The target is a mean nearest-neighbour distance of 2.333 Å for Si4Ge4PbC (Imm2), within 0.002 Å, and the variable to adjust is the biaxial strain in the (001) plane. Each run was a calculation with PET-MAD-S 1.6 in UPET 0.3.1. For this part of the report, the only settings that could be modelled were 0, +1, +2 and +3 %.

Starting at 0 % gives a value of 2.309 Å. It is known that stretching a crystal usually moves its atoms apart. As the result up to this point was too low, this pointed towards +1 %, which gave 2.318 Å. The last two runs, joined by a straight line, point to about +2.7 %. At +3 %, the closest setting to that, the value is 2.336 Å. The results at +1 % and +3 % are on either side of the target, so +2 % was chosen next. This gives 2.327 Å. No setting gave a result within the tolerance. The target of 2.333 Å lies between the results for +2 % and +3 %, which are neighbouring settings, but neither is close enough. The nearer of the two is +3 %, with 2.336 Å, and a straight line between the two results reaches the target at about +2.7 %.

For reference, every run is summarised in the following table in the order it was performed.

```
strain (%),mean nearest-neighbour distance (Å)
0,2.309
1,2.318
3,2.336
2,2.327
```